Problem: 9 crystals that contain yttrium are candidates for a density of 5.44 g/cm³, within 0.10 g/cm³. We calculate them one by one with PBE in VASP 6.6.1. For each candidate, the mean atomic mass is given:

```
candidate,structure,mean atomic mass (u)
Y4AlGaN6,P-3m1,44.70
Y2AsTe2S,P-3m1,90.00
LaYTi2O6,P-3m1,41.95
Y2GaIn2As,Amm2,92.02
Y3BePS4,P-43m,48.33
YAl2BN4,P3m1,26.21
Y2CuO4,I4/mmm,43.62
Y2ScZn8In,Pmm2,71.72
YGa2Ni2C,I4/mmm,59.62
```

Earlier results for crystals that contain yttrium show that a higher mean atomic mass mostly goes with a higher density. This guides the choice.

The search begins with YGa2Ni2C, giving 6.45 g/cm³.

The result is above the target, so we move to a lower mean atomic mass and take LaYTi2O6, at 41.95 u. Result: 5.10 g/cm³.

The last two results, on a straight line, meet the target at a mean atomic mass of about 46.40 u. Nearest among those left: Y4AlGaN6, 44.70 u, giving 5.78 g/cm³.

Since the value is too high, Y2CuO4 follows, its mean atomic mass being lower at 43.62 u. It yields 5.76 g/cm³.

After four runs, the search for 5.44 g/cm³ stops without a match. The results and the search rule require a mean atomic mass between 41.95 u and 43.62 u, and none of the remaining candidates lies in that interval. The nearest value found was 5.76 g/cm³, for Y2CuO4.